Searching crystals of space group P4_2/mnm for a target minimum direct gap

Candidates: 12 crystals of space group P4_2/mnm. Wanted: a minimum direct gap of 1.491 eV, tolerance 0.100 eV. The minimum direct gap is computed candidate by candidate with PBEsol in Quantum ESPRESSO.

Known mean nearest-neighbour distances from earlier calculations, listed by candidate:

| candidate | mean nearest-neighbour distance (Å) |
|---|---|
| In3Fe | 2.59 |
| MgS | 2.43 |
| GaN | 1.92 |
| BeSe | 2.20 |
| MgSe | 2.55 |
| MgO | 1.96 |
| LiO | 1.71 |
| AlN | 1.87 |
| MgTa2O6 | 1.98 |
| MgTe | 2.77 |
| BeS | 2.08 |
| Ga3Fe | 2.35 |

For crystals of space group P4_2/mnm, earlier results link mean nearest-neighbour distance and minimum direct gap. A larger mean nearest-neighbour distance mostly means a smaller minimum direct gap. The next candidate is chosen on that basis.

The search starts with LiO, which gives 3.522 eV.

Too high. So the next pick has a larger mean nearest-neighbour distance. Ga3Fe, with 2.35 Å, gives 0.614 eV.

By a straight line through the last two points, the target lies at a mean nearest-neighbour distance of about 2.16 Å. The next pick is BeSe (2.20 Å), which gives 3.284 eV.

Search closed with no hit. Lower bound on mean nearest-neighbour distance: 2.20 Å. Upper bound: 2.35 Å. Both come from the results so far and the rule behind the search. The untried candidates all lie outside these bounds. Nearest result: Ga3Fe, 0.614 eV.